## Search among crystals of space group Pmm2 for a set density

The aim is to find, among 14 crystals of space group Pmm2, one with a density of 6.715 g/cm³ to within 0.300 g/cm³. Each candidate is calculated in turn with PBEsol in VASP.

We start from the mean atomic mass of each candidate, already available and shown below.

| candidate | mean atomic mass (u) |
|---|---|
| Zr2TiTaSi4 | 65.45 |
| SiSn3O8 | 42.68 |
| Ag2Au2SnSb | 141.69 |
| Sc5Nb | 52.95 |
| MnCoNiPt | 91.91 |
| Co3Ni2Ru3 | 74.67 |
| NbReP2 | 85.27 |
| TaSi5Ge6 | 63.10 |
| ZrTi2VSi8 | 38.55 |
| HfAg5Sn2 | 119.41 |
| CaHf2PbO6 | 70.03 |
| Be3HgSe2S2 | 56.21 |
| Sr2LaTaO6 | 59.11 |
| In7BAs8 | 88.37 |

For crystals of space group Pmm2, earlier results link a higher mean atomic mass to a higher density in most cases. Candidates are picked with this in mind. Starting with Co3Ni2Ru3, we obtain 10.908 g/cm³. The result exceeds the target. We move to a lower mean atomic mass and take ZrTi2VSi8 (38.55 u), which yields 4.497 g/cm³. A linear estimate from the last two results gives a mean atomic mass of about 51.05 u. The closest remaining candidate is Sc5Nb, at 52.95 u, which yields 4.007 g/cm³. The result for Sc5Nb moved away from the target, against the rule of thumb, so the mean atomic mass is not all that counts. The search continues. To raise the value, the next candidate has a higher mean atomic mass. This is CaHf2PbO6 at 70.03 u, giving 8.435 g/cm³. From the last two results, a linear estimate points to a mean atomic mass of roughly 63.40 u. Among those left, TaSi5Ge6 is closest with 63.10 u. It returns 4.781 g/cm³. A straight line through the last two results puts the target at a mean atomic mass of about 66.77 u. Of the remaining candidates, Zr2TiTaSi4 comes nearest (65.45 u), and it gives 6.697 g/cm³. With this, the crystal that was looked for is found.